**The share of As replaced by Sb at which Al4As3P (Cm) reaches a desired mean nearest-neighbour distance**

At which share of As replaced by Sb does the mean nearest-neighbour distance of Al4As3P (Cm) reach 2.480 Å, within 0.008 Å? Calculations with PBE in VASP 6.6.1 answer this. Each candidate setting must come from this list: 0, 33.3, 66.7 and 100 %.

At 33.3 %, the calculation returns 2.458 Å.

The value falls short, but a single point gives no direction. A second run at 66.7 % yields 2.498 Å.

Neither 33.3 % nor 66.7 % hits the target within the tolerance, although these neighbouring settings bracket 2.480 Å. The closest result belongs to 66.7 %, at 2.498 Å. Drawing a straight line between the two gives an estimate of about 52 % for where the target lies.